The problem is to find which of 12 crystals of space group I4/mmm has a maximum zone-centre phonon frequency without LO shift of 221 cm⁻¹, within 20 cm⁻¹. The maximum zone-centre phonon frequency without LO shift is calculated with PET-OMat-S in UPET, for one candidate at a time.

For each candidate, the bulk modulus has already been calculated. The table gives these values.

| candidate | bulk modulus (GPa) |
|---|---|
| VCu8 | 138 |
| HfTi6N7 | 268 |
| LaGdB8C4 | 210 |
| Zr2Ta3N5 | 269 |
| Sc3In2N5 | 180 |
| EuMnSb2 | 17 |
| MnPd4 | 87 |
| Ta8Co | 192 |
| BaMnPb2 | 25 |
| Al2CoCu | 144 |
| Hg5Te4S | 42 |
| Al2Fe | 140 |

The choice is guided by a tendency seen in earlier results for crystals of space group I4/mmm: a higher bulk modulus mostly goes with a higher maximum zone-centre phonon frequency without LO shift. Starting with Sc3In2N5, we obtain 606 cm⁻¹. Since the value is too high, the next candidate should have a lower bulk modulus. We choose MnPd4 (87 GPa), which gives 243 cm⁻¹. This is too high, so a crystal with a lower bulk modulus is taken next: Hg5Te4S, with a bulk modulus of 42 GPa. It gives 153 cm⁻¹. With these results in hand, the search ends without a match. Taken together with the rule that guided the search, the evidence places the wanted crystal's bulk modulus between 42 GPa and 87 GPa, yet none of the untried candidates falls in that interval. The closest value found was that of MnPd4, at 243 cm⁻¹.